We determine, through calculations with r2SCAN in the unnamed code, the share of Zn replaced by Cd at which the longitudinal speed of sound of ZnO (zinc blende) equals 4.489 km/s within 0.080 km/s. Runs were possible at 0, 25, 50, 75 and 100 % and at no other settings, which limits the question to these points.

The search opens with a run at 75 %, which gives 4.731 km/s. This is too high, and a single run does not show which way to go, so a second run is made at 50 %. It gives 5.052 km/s.

Drawing a straight line through the last two results places the target near 94 %. The run at 100 %, the nearest possible setting, gives 4.440 km/s. This meets the target of 4.489 km/s within the tolerance, and the search stops.